Finding the biaxial strain in the (100) plane that gives CoNiSiGe (P2_1) a chosen density

At which biaxial strain in the (100) plane does the density of CoNiSiGe (P2_1) come to 7.66 g/cm³? The tolerance is 0.01 g/cm³. To answer this, I ran PBE calculations in GPAW 26.7.0. We were limited to runs at -1.5, -1, -0.5 and 0 %.

A first run is made at 0 %. It gives 7.55 g/cm³. So far the result is too low. Since stretching a crystal usually lowers its density, the next setting should be -0.5 %. The run with -0.5 % gives 7.59 g/cm³. A straight line through the last two runs reaches the target at about -1.38 %. The nearest available setting is -1.5 %. It gives 7.66 g/cm³. This result is within the tolerance of the target. The search ends here.